The question is at which pressure the lattice parameter c of TiSnPb2O6 (P4mm) reaches 7.86 Å, within 0.01 Å, and LDA calculations in SIESTA 5.4.2 are used to find it. Only 0, 3, 6 and 12 GPa are available as settings for the runs.

The search begins at 0 GPa, which gives 8.15 Å.

The value so far is too high, and since pressure usually shortens the lattice parameters, the next setting to try is 3 GPa, which gives 8.04 Å.

A linear estimate from the last two results points to roughly 7.9 GPa. Running at 6 GPa, the nearest setting to that, gives 7.97 Å.

Drawing a straight line through the two most recent points puts the target near 10.7 GPa, so the next run is at 12 GPa, the closest setting available, and it yields 7.86 Å.

That is within the tolerance of the target, so the search stops here.